### Setting biaxial strain in the (001) plane for a target volume per atom in LiInO2 (I4_1/amd)

Which biaxial strain in the (001) plane gives LiInO2 (I4_1/amd) a volume per atom of 11.041 Å³? The tolerance is 0.010 Å³. Runs with PET-MAD-S 1.6 in UPET settle this. Only the settings 0, +1.2, +2.4 and +3.6 % are available for runs.

Run one is at 0 %. It gives 10.903 Å³.

It is known that stretching a crystal usually gives it more volume. The value reached so far is too low. The next run therefore uses +1.2 %. Its result is 10.965 Å³.

A straight line through the last two runs reaches the target at about +2.7 %. The nearest available setting is +2.4 %. It gives 11.036 Å³.

The result matches the target of 11.041 Å³ within the tolerance. The search stops after three runs.